The question is at which biaxial strain in the (010) plane the in-plane stress of MgSiO3 (P2_1/c) reaches 3.288 GPa, to within 0.400 GPa. Calculations with the unnamed code at the PBEsol level are used to answer it. Calculations are, however, available only at -1.6, -0.8, +0.8 and +1.6 %, so the answer must be drawn from these settings alone.

A first calculation at -1.6 % produces -4.003 GPa.
Because more stretching needs more tensile stress, a value that is too low indicates which side of the range to explore. The next run, at +0.8 %, yields 1.823 GPa.
Drawing a straight line through the two most recent results, one expects the target at roughly +1.40 %. At +1.6 %, the nearest available setting, the value is 3.496 GPa.
The target of 3.288 GPa is thereby met to within the tolerance, and the search stops here.

For reference, every run is gathered in the following table, arranged in the order in which it was made.

| strain (%) | in-plane stress (GPa) |
|---|---|
| -1.6 | -4.003 |
| 0.8 | 1.823 |
| 1.6 | 3.496 |